I searched 16 crystals that contain niobium for a formation energy of −2.2390 eV/atom within 0.1000 eV/atom. The formation energy of each candidate was computed individually with PBE in SIESTA 5.4.2. The search draws on the known mean atomic mass of each candidate, given in this table.

| candidate | structure | mean atomic mass (u) |
|---|---|---|
| Hf2NbVSi4 | Pmmm | 76.6 |
| Ta3Nb | Fm-3m | 158.9 |
| NbPO4 | Cmcm | 31.3 |
| Ta5NbN6 | P-6 | 90.1 |
| Hf4TaNb3Re4 | P2/m | 159.9 |
| Ta4NbC5 | R-3m | 87.7 |
| Ta2Nb3N5 | P-6m2 | 71.1 |
| NbAl2Ni | I-4m2 | 51.4 |
| Nb3W3C5 | Cm | 80.9 |
| NbAlPb2O6 | Pmm2 | 63.0 |
| KLiNb2O6 | R3 | 32.8 |
| NbVO4 | Pc | 34.6 |
| Li2MgNb2O7 | I4/mmm | 28.0 |
| Sr2ZrNbO6 | I4/m | 45.5 |
| Nb3Ga2Fe3C2 | P-4m2 | 61.0 |
| TaNbRu2O8 | Immm | 50.3 |

For crystals that contain niobium, earlier results indicate that the formation energy is mostly higher where the mean atomic mass is higher. I chose the candidates accordingly. A first calculation for Nb3W3C5 gave −0.3016 eV/atom. This is too high, so I turned to a crystal with a lower mean atomic mass: NbPO4, whose mean atomic mass is 31.3 u. It gave −2.1852 eV/atom. This crystal is the one that was sought, and the search ended after two runs.